The question is at which biaxial strain in the (001) plane the density of In2AsP (P-4m2) reaches 5.168 g/cm³, within 0.005 g/cm³. I answered it with PBEsol calculations in VASP. We can only run the calculations at 0, +0.75, +1.5 and +2.25 %.

The first setting is 0 %. The result is 5.203 g/cm³. The value so far is too high. Since stretching a crystal usually lowers its density, the next run was +0.75 %, which gave 5.169 g/cm³. That is close enough to 5.168 g/cm³, so no further runs are needed.